## The biaxial strain in the (0001) plane at which Ni (hcp) reaches a given density

Using PBEsol in VASP, we look for the biaxial strain in the (0001) plane that gives Ni (hcp) a density of 9.22 g/cm³, within 0.03 g/cm³. We are restricted to the settings -1.5, 0, +1.5 and +3 %, since these are the only ones for which calculations can be run.

We begin at +3 % and obtain 9.04 g/cm³. The value so far is too low. Since stretching a crystal usually lowers its density, the next setting lies on the side that corrects this, and it is +1.5 %. It gives 9.20 g/cm³. With this result inside the tolerance, the search is complete. It took two runs.